### Searching among crystals of three elements for a chosen effective hole mass

Among 12 crystals of three elements, we look for one whose effective hole mass is 0.290 mₑ, to within 0.050 mₑ. Each candidate is calculated separately with PBE, using FLEUR MaX-R8.1. The crystal structures were not relaxed with the same method. That step had already been done with LDA.

The table below summarizes the minimum direct gap of each candidate, taken from earlier calculations.

```
candidate,minimum direct gap (eV)
YNbO4 (P-4m2),2.2
K3ICl2 (P-6m2),3.6
CaMg4O5 (Immm),4.5
Mg2ZnO3 (P-3m1),3.5
Al3As2P (Imm2),1.6
LuNbO4 (P-4m2),2.0
HfNiSn (half-Heusler),1.1
SrCaO2 (R-3m),3.6
Mg4HgO5 (Immm),1.8
Zr2SN2 (P6_3/mmc),1.6
Ga2CS (R3m),1.3
YAlO3 (R-3),4.9
```

The choice is guided by what earlier results show for crystals of three elements. Within this group, a larger minimum direct gap mostly comes with a larger effective hole mass.

We begin with CaMg4O5, which gives 0.835 mₑ.

That lies above the target, so we look for a smaller minimum direct gap. The choice is Mg2ZnO3, whose minimum direct gap is 3.5 eV, and the result is 1.073 mₑ.

With Mg2ZnO3, the value moved away from the target rather than towards it. The minimum direct gap alone does not settle the question, so the search continues. We are above the target, and a crystal with a smaller minimum direct gap comes next: Al3As2P, at 1.6 eV. Its result is 0.284 mₑ.

This is close enough to the target, so we have found the crystal in question.